We are looking among 11 crystals of space group C2/m that contain oxygen for one with a shear modulus of 6.5 GPa, to within 1.0 GPa. Each candidate is calculated separately with SevenNet-0 in SevenNet 0.13.0. Before starting, it helps to have the volume per atom of each candidate at hand. These values come from earlier calculations:

```
candidate    volume per atom (Å³)
Hf5As5O2                    17.66
Cd4SiSnO8                   13.53
CaMgCdO3                    14.71
ScInSi2O7                   12.14
Cs2CuAuO2                   29.18
HfTi2MoO8                   11.63
ScIn2Cu3O6                  13.88
La8TeSe2SO8                 21.19
LaYCu2O4                    17.03
Mg5Sn2O7                    12.94
NaSc2AgO4                   12.45
```

A useful guide for crystals of space group C2/m that contain oxygen: in earlier results, a larger volume per atom mostly came with a lower shear modulus. We choose candidates with this in mind.

1. Our first calculation is for ScIn2Cu3O6: 29.6 GPa.
2. Too high. The next candidate is La8TeSe2SO8, with a larger volume per atom of 21.19 Å³, and it gives 38.1 GPa.
3. With La8TeSe2SO8 we went further from the target instead of closer. The volume per atom clearly does not decide everything, but we continue. To bring the value down we choose a larger volume per atom: Cs2CuAuO2 has 29.18 Å³ and gives 6.8 GPa.

The result lies within the tolerance, so this crystal is the one we wanted.